This search looks for the biaxial strain in the (0001) plane at which the density of HfTi3C3N (R3m) comes to 7.581 g/cm³, to within 0.008 g/cm³. PBEsol calculations, run in VASP 6.6.1. Runs are possible only at -1.5, -1, -0.5 and 0 %.

At −1.5 % the result is 7.636 g/cm³. Current result: too high. Because stretching a crystal usually lowers its density, −0.5 % is the setting to try next. The run gives 7.522 g/cm³. A straight line through the last two runs reaches the target near −1.02 %. Nearest available setting −1 % gives 7.579 g/cm³. The target is met within tolerance after three runs. No further runs.

For reference, the full sequence of runs is collected in the following table.

```
strain (%)  density (g/cm³)
−1.5                  7.636
−0.5                  7.522
−1                    7.579
```